# Choice of the biaxial strain in the (001) plane for a prescribed mean nearest-neighbour distance of SiGe6Sn (Cm)

Objective: the biaxial strain in the (001) plane at which SiGe6Sn (Cm) has a mean nearest-neighbour distance of 2.468 Å, to within 0.003 Å. Method: PET-OMAD-S as implemented in UPET 0.3.1. Calculations are available only at the following settings: -3, -1.5, 0, +1.5 and +3 %.

An initial run at 0 % gives 2.455 Å.

The result so far is too low. Given that stretching a crystal usually moves its atoms apart, +1.5 % is chosen next and yields 2.467 Å.

This meets the target of 2.468 Å within tolerance, and the search stops.